The question is at which biaxial strain in the (001) plane the maximum atomic spin moment of LaMnO3 (Pnma) reaches 3.494 μB, within 0.010 μB. Calculations with PBEsol in VASP answer it. Only the settings -1.6, -0.8, 0, +0.8 and +1.6 % are available for runs.

The search starts at 0 %. The value there is 3.437 μB. The result is too low. A second point is needed to find the direction. At +1.6 % the value is 3.545 μB. A linear estimate from the last two runs puts the target near +0.84 %. The run is made at +0.8 %, the closest setting. The result is 3.496 μB. This is close enough to the target. No further runs are needed.